### Finding the share of Se replaced by Te that gives GaInSeS (P-6m2) a chosen density

The question is this. At what share of Se replaced by Te does the density of GaInSeS (P-6m2) reach 4.86 g/cm³, within 0.01 g/cm³? We answer it with PET-OMat-S+D3(BJ) calculations in UPET. Calculations can be run at 0, 16.7, 50, 83.3 and 100 %, and at no other setting.

Run one, at 16.7 %, returns 4.89 g/cm³. The value is above the target. To find out which way to move, we add a run at 0 %. This gives 4.86 g/cm³. The result falls within the tolerance. No further runs are needed.